Which of 8 crystals that contain magnesium has a formation energy of −0.92 eV/atom, within 0.07 eV/atom? The formation energy is calculated for one candidate at a time with HSE06 in VASP 6.6.1. Earlier calculations provide the volume per atom for every candidate, as given in the following table.

| candidate | volume per atom (Å³) |
|---|---|
| LuMgNO (P4/mmm) | 12.0 |
| MgHg3Se2S2 (R3m) | 26.9 |
| MgZn3Se2S2 (R3m) | 22.2 |
| La2MgTiO6 (R-3) | 12.1 |
| MgIn2SnAs4 (Aem2) | 28.0 |
| MgCd3Se2S2 (R3m) | 26.5 |
| MgZnS2 (P3m1) | 21.3 |
| MgS (zinc blende) | 22.6 |

Previous calculations on crystals that contain magnesium show that a higher formation energy is mostly found together with a larger volume per atom. The next candidate is chosen with this in mind.

1. For the first candidate, MgIn2SnAs4, the formation energy comes out as −0.38 eV/atom.
2. The result is too high, so a crystal with a smaller volume per atom is taken next: MgCd3Se2S2, with a volume per atom of 26.5 Å³. It gives −0.92 eV/atom.

This crystal therefore meets the requirement, and the search concludes after two runs.